I want to know at what share of As replaced by P the density of GaAs (zinc blende) comes to 4.009 g/cm³, within 0.060 g/cm³, and I determine this from PBE+D3(BJ) calculations run in GPAW. My runs are limited to 0, 25, 50, 75 and 100 %.

My first setting was 50 %, which gives 4.658 g/cm³. This is above the target, but one run alone does not show the trend. The second run, at 0 %, gives 5.183 g/cm³. Moving that way took the result further from the target. At 100 %, on the other side, I get 4.047 g/cm³. This is close enough to the target of 4.009 g/cm³, and the search ends after three runs.